## Tuning the strain normal to the plane of GaSe (R3m) by varying the biaxial strain in the (0001) plane

For GaSe (R3m), which biaxial strain in the (0001) plane gives a strain normal to the plane of 0.4 %, to within 0.1 %? Calculations with SevenNet-0+D3(BJ), run in SevenNet, will tell us. Calculations are possible at -1.6, -0.8, +0.8 and +1.6 %, but not at any setting in between.

At -1.6 %, the first calculation gives 0.7 %. At this stage the value is too high. We know that a crystal that is stretched in a plane usually gets thinner across it, so we move to +0.8 % and obtain -0.4 %.

A linear estimate from the last two runs puts the target at about -0.95 %. The nearest setting we can use is -0.8 %, giving 0.4 %. This result is close enough to the target, so no further runs are needed.

For reference, all of the runs are collected in the following table in the order they were made.

```
strain (%)  normal strain (%)
-1.6                      0.7
0.8                      -0.4
-0.8                      0.4
```